## Searching crystals that contain selenium for a target effective hole mass

Which of 11 crystals that contain selenium has an effective hole mass of 0.355 mₑ, within 0.040 mₑ? The effective hole mass is calculated with rVV10 in VASP for one candidate at a time. For each candidate, earlier calculations give the band gap shown in the table.

| candidate | band gap (eV) |
|---|---|
| Ge6Sn2TeSe6S (Cm) | 0.7 |
| H4SeCN2 (Pmc2_1) | 2.6 |
| Hf2SeS3 (Cm) | 0.8 |
| Ge4SeS3 (R3m) | 0.5 |
| PbSeO3 (P2_1/m) | 2.7 |
| SnPbSeS (Pmc2_1) | 0.6 |
| ThSe2S (Pm) | 0.9 |
| Bi4Se3S3 (Pm) | 1.0 |
| WMo3Te4Se4 (Imm2) | 0.7 |
| Ge4Se3S (R3m) | 0.4 |
| Th2Se3S3 (Pm) | 1.4 |

The choice is guided by earlier results for crystals that contain selenium: in these, a larger band gap mostly comes with a larger effective hole mass. To begin with, SnPbSeS is calculated and yields 0.789 mₑ. With the result above the target, Ge4Se3S is chosen for its smaller band gap of 0.4 eV. It gives 0.194 mₑ. Linear estimation from the last two results suggests a band gap of about 0.5 eV. Nearest among those left is Ge4SeS3, with 0.5 eV, which gives 0.381 mₑ. The crystal thus meets the target within the tolerance, and the search ended.